Which of 9 crystals of space group P4/mmm has a minimum direct gap of 2.2 eV, within 0.1 eV? The minimum direct gap is calculated with evGW0@r2SCAN in VASP for one candidate at a time. The crystal structures were relaxed beforehand with HSE06. The mean atomic mass of each candidate is already known:

\begin{tabular}{lr}
\hline
candidate & mean atomic mass (u) \\
\hline
Mg3BN3 & 18 \\
SrSc2ZrO6 & 36 \\
CaSn2PbO6 & 58 \\
SrSc2HfO6 & 45 \\
SrCaSn2O6 & 46 \\
ZrGe2SnO6 & 45 \\
Sr2ZrSnO6 & 48 \\
BaCaSn2O6 & 51 \\
ZrSnPb2O6 & 72 \\
\hline
\end{tabular}

Guide for the choice: in earlier results on crystals of space group P4/mmm, those with a higher mean atomic mass mostly had a larger minimum direct gap.

The search begins with SrSc2HfO6, which gives 2.9 eV.

A candidate with a lower mean atomic mass should bring the value down. The next one is SrSc2ZrO6, whose mean atomic mass is 36 u, and it gives 2.5 eV.

Above target. Mg3BN3, whose mean atomic mass is lower at 18 u, gives 2.2 eV.

This is the crystal that was sought. The search ends.